Finding the biaxial strain in the (0001) plane that gives TaNbAg2O6 (R3) a target volume per atom

We ask at which biaxial strain in the (0001) plane the volume per atom of TaNbAg2O6 (R3) reaches 12.99 Å³, within 0.03 Å³. We answer this with PBE calculations in SIESTA. Calculations are available only at 0, +1.5, +3 and +4.5 %.

The first run, at 0 %, gives 12.55 Å³.

The result to date is too low. The next step follows from the fact that stretching a crystal usually gives it more volume. Setting +3 % gives 12.97 Å³. The search is complete after two runs, as this result lies within the tolerance.